The aim here is to find the pressure at which the mean nearest-neighbour distance of InCu2Ag (F-43m) reaches 2.6867 Å, to within 0.0030 Å. This was done with calculations using r2SCAN in VASP. Only a fixed set of settings was available for the calculations, namely 0, 2, 4, 6 and 8 GPa, so the answer has to be one of these.

A first run was made at 0 GPa, and the result is 2.7200 Å.

It is known that pressure usually brings the atoms closer together. As the result up to this point was too high, this pointed towards 4 GPa, which gave 2.6912 Å.

Moving in the same direction but further, to 8 GPa, gives 2.6666 Å.

The target is bracketed by the runs at 4 GPa and 8 GPa, and the run at 6 GPa, in between, gives 2.6785 Å.

None of the available settings met the tolerance. The target, 2.6867 Å, lies between the results for 4 GPa and 6 GPa, two neighbouring settings, and 4 GPa comes closest with 2.6912 Å. Drawing a straight line between the two results gives an estimate of about 4.7 GPa for the target.